Calculations with PBE in GPAW 26.7.0 are used to track down the biaxial strain in the (0001) plane at which the volume per atom of TiFeO3 (R-3) comes to 10.757 Å³, allowing a margin of 0.020 Å³. Runs are available at 0, +1, +2 and +3 % and at no other settings.

The first run, at 0 %, gives 10.548 Å³.

So far the result is too low. Physics offers a guide here: stretching a crystal usually gives it more volume. Following that hint, the next run uses +2 % and yields 10.754 Å³.

With that, the target of 10.757 Å³ is met within the tolerance, and two runs turned out to be enough.